Finding the biaxial strain in the (001) plane that gives Al2O3 (C2/m) a prescribed mean nearest-neighbour distance

At what biaxial strain in the (001) plane does the mean nearest-neighbour distance of Al2O3 (C2/m) come to 1.790 Å? A result within 0.001 Å is accepted, and each run is made with revPBE+D3(BJ) in CP2K 2026.2. Only a limited set of settings is available for the calculations, namely -2, -1, 0, +1 and +2 %.

The search is begun at 0 %, where 1.785 Å is found. It is known that stretching a crystal usually moves its atoms apart. With the current value too low, the setting is therefore moved to +1 %, and 1.790 Å is obtained. This value is accepted, as it lies within the tolerance of the target.